The question now is which of 8 crystals of space group Cmc2_1 has a Debye temperature of 878.46 K, to within 20.00 K. I calculate the Debye temperature with r2SCAN in the unnamed plane-wave code, one candidate at a time. Earlier calculations give me the mean nearest-neighbour distance for each candidate, as follows.

```
candidate,mean nearest-neighbour distance (Å)
Al2GaN3,1.895
Ge2N2O,1.784
Si2Ge3Sn,2.436
Sr2ZnAsP,2.726
MoP2,2.268
ZrHf2AlN,2.367
Ti2N2O,1.847
Si2N2O,1.663
```

Earlier results tell me that, for crystals of space group Cmc2_1, the Debye temperature mostly goes down when the mean nearest-neighbour distance goes up. This guides which candidate I try next.

I start with Sr2ZnAsP, whose Debye temperature comes out at 288.60 K.

Since the value lies below the target, I choose a crystal with a smaller mean nearest-neighbour distance. This is Si2N2O (1.663 Å), which gives 868.58 K.

That meets the target 878.46 K within the tolerance, so the search ends with this crystal.